Tuning the maximum zone-centre phonon frequency without LO shift of BaTiO3 (cubic perovskite) by shear strain between [110] and [001]

Target: maximum zone-centre phonon frequency without LO shift of 473.40 cm⁻¹ for BaTiO3 (cubic perovskite), within 0.40 cm⁻¹. Setting to vary: shear strain between [110] and [001]. Calculations with PBEsol in VASP. Settings are limited to 0, +0.75, +1.5 and +2.25 %. Other values cannot be run.

Started at 0 %. Result: 464.37 cm⁻¹. The value from the first run was too low. That run was already at an end of the available settings. So the search moves to the one side left. Next is +0.75 %, with 467.34 cm⁻¹. From a straight line through the last two results: about +2.28 %. Nearest setting, +2.25 %, gives 473.13 cm⁻¹. Result at +2.25 % is 473.13 cm⁻¹. That meets 473.40 cm⁻¹. Stopping here.